For GeSnC14 (P-4m2), we search for the pressure that brings the lattice parameter c to 3.95 Å. A result within 0.01 Å counts as a match. The method is PBE, and the program is the unnamed code. Only the following settings are possible for the runs: 0, 4, 8 and 16 GPa.

The first result, at 8 GPa, is 3.91 Å.

The result was too low, so the setting had to change. From physics, pressure usually shortens the lattice parameters. This points to 0 GPa, which gave 3.95 Å. This result is within the tolerance. The search took two runs in total.